Suppose we need the volume per atom of Al3GaO6 (Cm) to be 10.145 Å³, to within 0.030 Å³. At which biaxial strain in the (010) plane does that happen? Calculations with r2SCAN in the unnamed plane-wave code can tell us. In this tutorial, the only settings we can run are 0, +1.5, +3 and +4.5 %.

Starting at 0 %, the result is 9.689 Å³. So far the value is too low. Since stretching a crystal usually gives it more volume, the next setting should lie on the side this points to, so we try +1.5 %. It gives 9.911 Å³. A straight line through the last two runs reaches the target at about +3.1 %. The nearest available setting is +3 %, which gives 10.144 Å³. We are now within the tolerance, which ends the search after three runs.